A target effective electron mass among crystals of four elements

We searched 13 crystals of four elements for one with an effective electron mass of 1.2 mₑ, within 0.1 mₑ, computing the effective electron mass of each candidate in turn with WC in SIESTA 5.4.2.

Earlier calculations provide the band gap for the candidates, as summarised in the table.

| candidate | structure | band gap (eV) |
|---|---|---|
| Al2GaInO6 | R3 | 3.0 |
| BaZr2SnO6 | Amm2 | 3.1 |
| ScAlGa2O6 | R3 | 3.9 |
| MgZnCdSe3 | P3m1 | 1.1 |
| Mg7Te5SeS | Cm | 2.1 |
| Sr3ZrTi2O9 | P-3m1 | 2.1 |
| MgZn2CdS4 | P3m1 | 1.7 |
| Sc2AlInO6 | R3 | 3.6 |
| HfTi2SnO8 | Imm2 | 1.6 |
| TaNbAl2O8 | Cm | 3.5 |
| Al4In2Sb3As3 | Cm | 0.3 |
| LaYAl2O6 | R32 | 4.5 |
| KLaTi2O6 | Amm2 | 1.8 |

For crystals of four elements, earlier results show a larger effective electron mass mostly where the band gap is larger, so this trend guides the search.

The first candidate is Sc2AlInO6, whose effective electron mass comes out as 0.5 mₑ. This is too low, so we turned to a crystal with a larger band gap: LaYAl2O6, whose band gap is 4.5 eV, gives 1.2 mₑ. This is within the tolerance, so the crystal sought has been found after two runs.